**Finding a crystal with a chosen density among crystals that contain tin**

We want a crystal with a density of 5.0 g/cm³, give or take 0.1 g/cm³, from a set of 10 crystals that contain tin. Each candidate gets its own PBEsol calculation in the unnamed plane-wave code. Already known for all candidates is the mean atomic mass, listed below.

| candidate | structure | mean atomic mass (u) |
|---|---|---|
| CdSnTe2 | R-3m | 121.6 |
| ZnSnF6 | R-3 | 37.3 |
| SnC | R3m | 65.4 |
| SiGe4Sn4C | Imm2 | 80.5 |
| Sn4Pb | I-4m2 | 136.4 |
| SnO2 | P3_221 | 50.2 |
| Ce3SnO8 | C2/m | 55.6 |
| Si3Ge3Sn2 | Pc | 67.4 |
| Al4SiSnO10 | Amm2 | 25.9 |
| Si3SnO8 | Cmmm | 27.6 |

Among crystals that contain tin, a higher mean atomic mass has mostly gone with a higher density in earlier results. That guides the choice here.

The first candidate is Ce3SnO8. Its density comes out at 7.3 g/cm³.

The result is too high. We move to Al4SiSnO10, whose mean atomic mass is lower at 25.9 u, and get 4.2 g/cm³.

Drawing a straight line through the last two results, the target should lie near a mean atomic mass of 33.6 u. The closest remaining candidate is ZnSnF6 (37.3 u), which gave 4.5 g/cm³.

By a linear estimate, the target needs a mean atomic mass of about 56.3 u. Among the remaining crystals, SnO2 is closest at 50.2 u. Its result is 5.0 g/cm³.

This is the one. No further candidates are needed.